The isotropic strain at which the band gap of GaN (zinc blende) reaches 1.42 eV, within 0.02 eV, is sought here by calculations with LDA in the unnamed code. The settings considered here are restricted to -3, -2.5, -2, -1.5, -1, -0.5, 0, +0.5, +1, +1.5, +2, +2.5 and +3 %.

The search is begun at 0 %, where 1.96 eV is found. This value is too high, and a single run does not show in which direction to proceed, so a second run is made at −2.5 %. It gives 2.45 eV. The previous step was in the wrong direction. The next run is therefore made at +1 %, on the opposite side, and gives 1.76 eV. A straight line through the last two runs reaches the target at about +2.72 %. The nearest available setting, +2.5 %, gives 1.48 eV. A linear estimate from the last two runs places the target near +2.82 %. The closest setting available is +3 %, and it yields 1.38 eV. Between the neighbouring settings +2.5 % and +3 %, the computed values pass the target of 1.42 eV, but neither is within the tolerance. The smallest deviation is found for +3 %, at 1.38 eV. Interpolating linearly between the two gives an estimate of about +2.80 % for the target.